### Finding the pressure that gives Mn3Co2Ni7 (Pmmm) a chosen lattice parameter a

For Mn3Co2Ni7 (Pmmm), we look for the pressure that gives a lattice parameter a of 3.4230 Å, to within 0.0030 Å. Each run is a PBEsol calculation in VASP 6.6.1. The choice is restricted to 0, 4, 8 and 12 GPa, since these are the only settings at which a run can be made.

The search opens with a run at 12 GPa, which gives 3.4063 Å. So far the value is too low. Physics gives a clear hint here: pressure usually shortens the lattice parameters. Following that hint, we move to 4 GPa and obtain 3.4426 Å.

A linear estimate from the last two runs puts the target near 8.3 GPa. The nearest setting we can use is 8 GPa, and it gives 3.4237 Å. This is within the tolerance, and the search ends here after three runs.